# Screening crystals of space group Pm-3n for a target formation energy

Sought here is a crystal among 11 crystals of space group Pm-3n with a formation energy of 0.082 eV/atom, within 0.020 eV/atom. Values come from r2SCAN-L in VASP, one candidate at a time. Each candidate's volume per atom, known from earlier calculations, is shown in the table.

| candidate | volume per atom (Å³) |
|---|---|
| Ta3Rh | 17.157 |
| Re3Sn | 16.188 |
| PtW3 | 15.937 |
| Nb3Pt | 17.427 |
| Nb3Sn | 18.749 |
| Ta3Pt | 17.421 |
| Hf3Pt | 19.575 |
| Zr3Sn | 22.414 |
| Ta3Pd | 17.427 |
| Mo3Sn | 16.704 |
| Ta3Ir | 17.169 |

Guiding the choice is a trend from earlier results for crystals of space group Pm-3n: those with a larger volume per atom mostly have a lower formation energy.

Starting with Re3Sn gives 0.660 eV/atom. Above target, so the search moves to a larger volume per atom: Hf3Pt at 19.575 Å³ gives -0.495 eV/atom. Too low. Turning to a smaller volume per atom, the next candidate is Mo3Sn (16.704 Å³), which gives 0.072 eV/atom. This is the crystal that was looked for. It meets 0.082 eV/atom, and the search needed three runs.